Target: a minimum direct gap of 3.5 eV, within 0.2 eV, among 13 crystals that contain aluminium. Calculations run one candidate at a time, with WC in GPAW. Before these runs, all structures were relaxed using r2SCAN. Known mean atomic mass of each candidate:

```
candidate,structure,mean atomic mass (u)
Zr2Al2O7,C2/m,32
AlIn2SbP2,Imm2,73
Al3As2P,Imm2,44
AlCuPt2F12,P-1,44
AlAuPt2F12,P-1,53
Y3AlInN5,Cm,48
Al2InSb3,I-4m2,89
AlIn2N3,Imm2,50
Al5AsP4,Cm,33
AlNO4,I-4,17
MgHfAl2O6,P-3m1,35
AlB5N6,R3,14
NbAlSiGeO8,I-4m2,29
```

Earlier results for crystals that contain aluminium show that those with a higher mean atomic mass mostly have a smaller minimum direct gap. This guides the choice.

A first calculation for Al2InSb3 gives 0.7 eV. To raise the result, the next crystal has a lower mean atomic mass: AlAuPt2F12, at 53 u. Its calculation gives 1.0 eV. That is below the target, so the next candidate should have a lower mean atomic mass: NbAlSiGeO8, whose mean atomic mass is 29 u. It gives 3.7 eV. That matches the target of 3.5 eV within the tolerance. Search done after three runs.